Using Quantum ESPRESSO with PBE, candidates among 13 crystals that contain gold are calculated one by one until one has a maximum atomic spin moment of 1.75 μB, within 0.10 μB.

The table below gives the density of states near the Fermi level of the candidates as found in earlier calculations.

| candidate | DOS within 0.2 eV of the Fermi level (states/eV per atom) |
|---|---|
| VAu4 (I4/m) | 0.9 |
| Ni2AuIr (Pmmm) | 1.4 |
| V6AuSi (Pm-3) | 1.5 |
| K2MnAuCl6 (P-3m1) | 0.5 |
| MnAlAu2 (Heusler) | 0.4 |
| MnAu2 (I4/mmm) | 0.3 |
| Ni2Au (C2/m) | 1.5 |
| Mn2NiAu (P4/mmm) | 0.7 |
| Zn2CoAu (P4/mmm) | 0.5 |
| Fe2Ni3Au3 (P-4m2) | 1.1 |
| ZrMnInAu (P4mm) | 0.8 |
| CrAu4 (I4/m) | 0.5 |
| Rb4CoAuC4 (P-3m1) | 0.5 |

Choice of candidate uses a trend from earlier results: among crystals that contain gold, those with a higher density of states near the Fermi level mostly have a smaller maximum atomic spin moment. First candidate: ZrMnInAu, with a maximum atomic spin moment of 3.25 μB. The result is above target. Next comes Ni2AuIr, whose density of states near the Fermi level is higher at 1.4 states/eV per atom, and it gives 0.43 μB. Drawing a straight line through the two latest points gives a density of states near the Fermi level of roughly 1.1 states/eV per atom. Fe2Ni3Au3, with 1.1 states/eV per atom, is nearest and yields 3.13 μB. Stopping here. Between 1.1 states/eV per atom and 1.4 states/eV per atom is where the density of states near the Fermi level of the wanted crystal should be, judging by the results and the search rule, yet every remaining candidate falls outside that range. Ni2AuIr came closest, with 0.43 μB. The target was 1.75 μB.